## Matching a wanted density within crystals that contain titanium

Which of 11 crystals that contain titanium has a density of 7.866 g/cm³, within 0.200 g/cm³? The density is computed one candidate at a time with PBEsol in Quantum ESPRESSO.

Each candidate's mean atomic mass is known in advance:

\begin{tabular}{lrr}
\hline
candidate & structure & mean atomic mass (u) \\
\hline
Ti2CoRuSb2 & R3m & 83.21 \\
TiAl2GaO6 & R3 & 26.75 \\
TiNiGe2 & Pmn2\_1 & 62.95 \\
Ti4C3N & Pm-3m & 30.19 \\
Ti4PdPt3Ge4 & P-43m & 97.80 \\
Ti2CO2 & I-4m2 & 27.95 \\
Hf2TiO6 & P-3m1 & 55.65 \\
Zr2Ti5C3N4 & R3m & 36.70 \\
Ti2InTlS6 & Pmm2 & 60.73 \\
Ti2O3 & R3m & 28.75 \\
TiVSi2 & Immm & 38.74 \\
\hline
\end{tabular}

For crystals that contain titanium, previous calculations show mean atomic mass and density mostly rising together: a higher mean atomic mass, a higher density. The choice follows from that.

First up: TiVSi2, giving 4.798 g/cm³. As the value fell short of the target, Ti2CoRuSb2, whose mean atomic mass is higher at 83.21 u, was calculated next and gave 7.839 g/cm³. That is the one, so no further candidates need to be checked.